### Screening crystals that contain tin for a set longitudinal speed of sound

The task is to find, among 12 crystals that contain tin, a crystal with a longitudinal speed of sound of 7.150 km/s give or take 0.100 km/s. We work through the candidates one by one, using MACE-MPA-0+D3(BJ) in MACE. For each candidate, the volume per atom is already known from earlier calculations. The values are collected in the following table.

```
candidate,volume per atom (Å³)
MgZn2Sn3O6 (Pm),15.176
SiSn3O8 (Immm),11.188
SiGeSn2O8 (Pmmm),10.495
Sn2SeS3 (R-3m),23.487
BaSrZrSnO6 (P4mm),14.426
Na4Zn2GeSnO8 (P-1),11.080
Ge2SnS5O (P1),22.828
Mg6SiGeSn (Imm2),22.019
Sr2TiSnO6 (Fm-3m),12.744
HfZn2SnO6 (R3),11.634
SnO2 (rutile),12.329
Sn4S7O (P1),20.552
```

Among crystals that contain tin, a larger volume per atom usually goes with a lower longitudinal speed of sound, according to earlier results. This helps us decide which candidate to try next.

The search opens with SiGeSn2O8, whose calculated longitudinal speed of sound is 7.800 km/s.

The result is above the target. We therefore move to a larger volume per atom and try Sr2TiSnO6 (12.744 Å³), which gives 7.169 km/s.

So this crystal is the one we were searching for, and we can stop here.